I looked for the share of Ge replaced by Si at which AlGaGeO5 (Pc) has a mean nearest-neighbour distance of 1.75 Å, allowing 0.01 Å either way, and used r2SCAN in the unnamed plane-wave code for every run. The available settings are 0, 25, 50, 75 and 100 %. No runs are possible between or beyond these values.

I began with a run at 0 % and got 1.79 Å.

The first run, made at the limit of the available settings, produced a value that was too high. All remaining candidates therefore lay on one side of it, and of these I took 50 %, which gave 1.75 Å.

Since this lies within the tolerance, no further runs were needed. The search took two runs in total.